Among 9 crystals of the CsCl type, I looked for one with a lattice parameter a of 3.427 Å, within 0.040 Å. I calculated the lattice parameter a with PBE+D3(BJ) in the unnamed code, one candidate at a time.

The table below gives the known mean atomic mass of every candidate.

```
candidate  mean atomic mass (u)
IrAl                     109.60
TlCl                     119.91
YCu                       76.23
RuAl                      64.03
TlI                      165.64
RhAl                      64.95
LiCl                      21.20
CoAl                      42.96
TiCo                      53.40
```

Earlier results show that, among crystals of the CsCl type, a higher mean atomic mass mostly goes with a larger lattice parameter a. This guided which candidate I tried next.

The search began with TlCl, which gave a lattice parameter a of 3.918 Å. Since the result was too high, the next candidate needed a lower mean atomic mass. I chose YCu, with 76.23 u, and got 3.425 Å. That matches the target of 3.427 Å within the tolerance, which makes this crystal the one sought. The search took two runs.